# Memo: which of the crystals of space group C2 meets the wanted band gap

The question is which of 8 crystals of space group C2 has a band gap of 2.07 eV, within 0.08 eV. I calculate the band gap with PBE in VASP 6.6.1, one candidate at a time. From earlier calculations I already have the mean nearest-neighbour distance of every candidate. They are listed here.

| candidate | mean nearest-neighbour distance (Å) |
|---|---|
| Ge3SeS5 | 2.26 |
| Ta3Nb3C4N2 | 2.13 |
| V3Al3Bi2Sb | 2.78 |
| Nb6AsP5 | 2.54 |
| Cd4IN6Cl | 2.00 |
| ScGaSi2O7 | 1.71 |
| Ga2AsP | 2.42 |
| SiC3 | 1.67 |

Earlier results for crystals of space group C2 show that those with a larger mean nearest-neighbour distance mostly have a smaller band gap. This relation guides the choice among the candidates.

The first candidate is ScGaSi2O7, with a band gap of 3.99 eV. Above the target, so next comes Ge3SeS5, whose mean nearest-neighbour distance is larger at 2.26 Å. It gives 2.02 eV. The result meets the target value 2.07 eV, so this is the crystal I was looking for.